## Searching among crystals of space group Cm that contain oxygen for a target density of states near the Fermi level

Which of 9 crystals of space group Cm that contain oxygen has a density of states near the Fermi level of 0.93 states/eV per atom, within 0.02 states/eV per atom? To find out, the density of states near the Fermi level was calculated for one candidate after another with PBEsol in VASP. The following table shows the mean nearest-neighbour distance of each candidate, which was obtained in earlier calculations.

```json
[
  {"candidate": "Zn3CuO4", "mean nearest-neighbour distance (Å)": 1.9557},
  {"candidate": "FeRuBi2O6", "mean nearest-neighbour distance (Å)": 2.0156},
  {"candidate": "LaTi2BiO6", "mean nearest-neighbour distance (Å)": 2.0643},
  {"candidate": "FeRuSb2O6", "mean nearest-neighbour distance (Å)": 1.9756},
  {"candidate": "CdCu4O5", "mean nearest-neighbour distance (Å)": 1.9516},
  {"candidate": "MgZn2CuO4", "mean nearest-neighbour distance (Å)": 1.9514},
  {"candidate": "LaTi2SbO6", "mean nearest-neighbour distance (Å)": 1.9970},
  {"candidate": "Ti2FeSeO3", "mean nearest-neighbour distance (Å)": 2.0227},
  {"candidate": "Zn2CdTe2O", "mean nearest-neighbour distance (Å)": 2.2475}
]
```

Earlier results for crystals of space group Cm that contain oxygen show that those with a larger mean nearest-neighbour distance mostly have a lower density of states near the Fermi level, and this was used to guide the choice of candidates. The search started with LaTi2SbO6, giving a density of states near the Fermi level of 0.13 states/eV per atom. Since the result is too low, I moved to CdCu4O5, whose mean nearest-neighbour distance is smaller at 1.9516 Å, and this gives 0.93 states/eV per atom. This is close enough to 0.93 states/eV per atom to meet the tolerance, so this crystal is the one that was wanted.